At what strain along [1-100] under uniaxial stress does the uniaxial stress of SiC (P6_3mc) come to -3.17 GPa, within 0.30 GPa? To find out, we ran Vashishta calculations in LAMMPS 22 Jul 2025 at several settings. The calculations can only be carried out at -1, -0.5, +0.5 and +1 %, so the answer has to come from among these settings.

At -0.5 %, the first calculation yields -1.68 GPa.

Our current value is too high. Physics points the way here: more stretching needs more tensile stress. Following that, we moved to -1 % and obtained -3.36 GPa. That is close enough to the target of -3.17 GPa, and no further runs are needed.